A wanted density among crystals of space group C2/m that contain fluorine

Which of these 12 crystals of space group C2/m that contain fluorine has a density of 3.8 g/cm³, within 0.1 g/cm³? I calculate the density one candidate at a time, with SevenNet-l3i5 in SevenNet.

The mean atomic mass of each candidate is already known:

```
candidate   mean atomic mass (u)
Mg6CdHgF16                    32
CaCdF4                        38
Mg3CdF8                       28
Cs4RbF5                       71
Cs4AgF5                       73
Ge2OF5                        32
Na3HF2                        18
MnGa2FeF10                    31
Mg3ZnF8                       24
Cs4KF5                        67
Li2Au3F6                      65
K2AuF4                        50
```

Earlier results for crystals of space group C2/m that contain fluorine show that those with a higher mean atomic mass mostly have a higher density. I use this to choose candidates.

The first calculation, for CaCdF4, gives 4.5 g/cm³.

Too high. Moving to a lower mean atomic mass, the next choice is Mg3CdF8 (28 u), which yields 3.8 g/cm³.

That is the crystal sought. I needed two runs to find it.